The target is a density of 5.899 g/cm³ for Ga2In6Te7S (Amm2), within 0.060 g/cm³. We calculate with PBE in Quantum ESPRESSO to locate the pressure that gives it. Runs are available at 0, 1, 2 and 3 GPa and at no other setting.

At 1 GPa, the first calculation yields 6.011 g/cm³. With the value too high, the study turns to the side that the physics favours, because pressure raises the density. It runs 0 GPa and obtains 5.736 g/cm³. The search ends without a suitable setting. The target of 5.899 g/cm³ lies between the results for 0 GPa and 1 GPa, which are neighbours, but neither falls within the tolerance. The closest is 1 GPa, with 6.011 g/cm³, and a straight line between the two results reaches the target at about 0.6 GPa.